The task is to find the biaxial strain in the (001) plane at which BaTiO3 (P4mm) has a band gap of 3.297 eV, to within 0.010 eV, using calculations with G0W0@PBEsol in VASP. The structures entering these calculations come from an earlier relaxation with PBEsol. The calculations in this exercise can only be run at the following settings: -1.5, -0.75, 0, +0.75 and +1.5 %.

As a starting point we take -1.5 %, and the result is 3.541 eV. Since the first run already sat at an end of the range and came out too high, the search can only move the other way. -0.75 % gives 3.476 eV.

Fitting a straight line through the last two runs, we expect the target at about +1.32 %, so the next run is at +1.5 %, the nearest possible setting. It gives 3.302 eV. This lies within the tolerance of the target, so the search ends here.